Using PET-OMat-S in UPET, we will search for the strain along [110] under uniaxial stress at which the uniaxial stress of AlAgSe2 (I-42d) comes to -0.87 GPa, allowing a deviation of 0.08 GPa. In this tutorial, the only settings we can run are -1.6, -0.8, +0.8 and +1.6 %.

Our first try is at +0.8 %, and it gives 0.38 GPa.

So far the value is too high. Since more stretching needs more tensile stress, the next setting should lie on the side this points to, so we try -1.6 %. It gives -0.85 GPa.

This result is close enough to the target of -0.87 GPa, and the search stops here after two runs.